At which biaxial strain in the (100) plane does the mean nearest-neighbour distance of AlGa4InP6 (Cm) come to 2.376 Å, within a tolerance of 0.001 Å? Calculations with PBEsol, carried out in VASP 6.6.1, are used to answer this. Runs were possible at 0, +0.5, +1 and +1.5 % only, and the discussion below is confined to these settings.

The first calculation, at 0 %, gives 2.366 Å.

At +1 %, the calculation gives 2.373 Å. This setting was selected because the preceding value was too low and because stretching a crystal usually moves its atoms apart.

Drawing a straight line through the two most recent results, the target would be met at approximately +1.43 %. The calculation is therefore made at +1.5 %, the nearest available setting, and gives 2.376 Å.

As this value is within the tolerance of the target, the search is concluded, having required three runs in total.